### Finding the thickness of a film with (10-10) faces that gives Nb2AlC (P6_3/mmc) a chosen work function

The question is which thickness of a film with (10-10) faces brings the work function of Nb2AlC (P6_3/mmc) to 4.00 eV, within 0.02 eV. Runs with PBE in CP2K are used to find it. The search is restricted to 5.4, 8.1, 10.8 and 13.5 Å, since runs are possible at these settings alone.

At 8.1 Å, the result is 4.20 eV. The value exceeds the target. A second setting, 13.5 Å, is tried to see how the result responds. It gives 3.99 eV. This value is within the tolerance. The search ends after two runs.